On the biaxial strain in the (001) plane required for a given volume per atom of Si2Ge3Sn (Cc)

Which biaxial strain in the (001) plane brings the volume per atom of Si2Ge3Sn (Cc) to 23.654 Å³, within 0.050 Å³? Calculations with PET-MAD-S 1.6 in UPET can answer this. No settings other than -1.5, -0.75, 0, +0.75 and +1.5 % can be used for the runs.

At 0 %, the calculation gives 23.552 Å³.

Because stretching a crystal usually gives it more volume, and the current value is too low, the appropriate next step is +0.75 %. The run there gives 23.824 Å³. The target of 23.654 Å³ falls between the results obtained at the neighbouring settings 0 % and +0.75 %. Neither is within the tolerance, so no setting is found. The closest result is the one for 0 %, namely 23.552 Å³. A linear estimate between the two points gives about +0.28 %.